The biaxial strain in the (010) plane at which TaNb5P6 (Imm2) attains a prescribed strain normal to the plane

The biaxial strain in the (010) plane is varied until the strain normal to the plane of TaNb5P6 (Imm2) lies within 0.200 % of 2.201 %. The strain normal to the plane is obtained with PET-OMAD-S in UPET 0.3.1. Only the settings -2.4, -1.2, +1.2 and +2.4 % are available for calculation.

A first calculation at +1.2 % gives -1.094 %. The search has so far given a value that is too low. We used the fact that a crystal that is stretched in a plane usually gets thinner across it to choose the next setting. That setting is -1.2 %. The result is 1.144 %. A linear estimate gives about -2.3 %. The nearest setting that can be used is -2.4 %. It gives 2.253 %. This is within the tolerance. The search is complete.